Goal: a band gap of 0.5 eV, within 0.1 eV. Candidates: 12 crystals that contain tin. Method: r2SCAN in the unnamed plane-wave code, one candidate per run.

We already have the volume per atom of each candidate from earlier calculations. They are listed below.

\begin{tabular}{lrr}
\hline
candidate & structure & volume per atom (Å³) \\
\hline
Mg2GeSnN4 & Pc & 12.819 \\
SrSnO3 & cubic perovskite & 13.384 \\
GeSnO4 & Pc & 16.867 \\
MgZnSn4O10 & Amm2 & 13.020 \\
Si5GeSn2 & Cmm2 & 23.744 \\
Si2Ge2Sn & Cm & 23.775 \\
SiGe5Sn4 & Imm2 & 27.258 \\
Ba3Ti2SnO9 & Cmm2 & 13.369 \\
Ba6SiSnO10 & I-42m & 17.630 \\
ZnPtSn8 & C222 & 24.742 \\
CuAg3Au2Sn2 & Pm & 18.145 \\
Ge3Sn3As8 & R-3m & 24.550 \\
\hline
\end{tabular}

The rule for crystals that contain tin is simple. A larger volume per atom mostly comes with a smaller band gap. So volume per atom guides the search.

1. The first candidate is MgZnSn4O10. Its band gap comes out as 2.1 eV.
2. Too high. Next is Ba6SiSnO10, whose volume per atom is larger (17.630 Å³). The result is 2.5 eV.
3. The rule of thumb did not hold for Ba6SiSnO10. Its result moved away from the target. The volume per atom is not all that counts. The search goes on. To lower the result, the search moves to a larger volume per atom, choosing ZnPtSn8 (24.742 Å³). Its result is 0.0 eV.
4. A straight line through the last two results puts the target at a volume per atom of about 23.320 Å³. Of those left, Si5GeSn2 comes nearest, with 23.744 Å³. It gives 0.4 eV.

This crystal matches the target. The search ends.